This search aims to identify, among 11 crystals that contain aluminium, one whose minimum direct gap equals 2.5 eV within 0.1 eV. The minimum direct gap of each candidate is computed individually with HSE06 in VASP 6.6.1. The table below lists the volume per atom of each candidate, as obtained in earlier calculations.

```json
[
  {"candidate": "AlInP2 (P3m1)", "volume per atom (Å³)": 22.919},
  {"candidate": "LaAlSe3 (R-3c)", "volume per atom (Å³)": 23.700},
  {"candidate": "Al4Sb2AsP (Cm)", "volume per atom (Å³)": 25.204},
  {"candidate": "AlAgS2 (P-4m2)", "volume per atom (Å³)": 21.297},
  {"candidate": "Sc3Al4GaN8 (Cm)", "volume per atom (Å³)": 11.881},
  {"candidate": "LaAlO3 (cubic perovskite)", "volume per atom (Å³)": 10.773},
  {"candidate": "Al5InP6 (P3m1)", "volume per atom (Å³)": 21.276},
  {"candidate": "AlCdAsSe (R3m)", "volume per atom (Å³)": 25.450},
  {"candidate": "Sr2TaAlO6 (Fm-3m)", "volume per atom (Å³)": 11.793},
  {"candidate": "AlGaAg2Te4 (Pc)", "volume per atom (Å³)": 30.834},
  {"candidate": "ScAlO3 (R3c)", "volume per atom (Å³)": 9.780}
]
```

Earlier results for crystals that contain aluminium show that those with a larger volume per atom mostly have a smaller minimum direct gap. This guides the choice of candidates.

The first candidate is AlAgS2, with a calculated minimum direct gap of 2.7 eV.

This is above the target, so a crystal with a larger volume per atom is taken next. The choice is AlInP2, whose volume per atom is 22.919 Å³, and it gives 2.5 eV.

This crystal is therefore the one sought, and the search ends here.